The goal is to find the biaxial strain in its plane at which the electron affinity of Ge4Te2SeS (single layer) comes to 3.868 eV, give or take 0.008 eV. The tool for this is rev-vdW-DF2, run in VASP. The calculations could be run only at 0, +1, +2 and +3 %.

A first run at +1 % returns 3.935 eV. The result lies above the target. A second run, at +2 %, is needed to find the direction. It yields 3.983 eV.

A linear estimate from the last two runs puts the target near -0.4 %. We run at 0 %, the nearest setting. The result is 3.866 eV. The value falls within the tolerance. With three runs, the search is complete.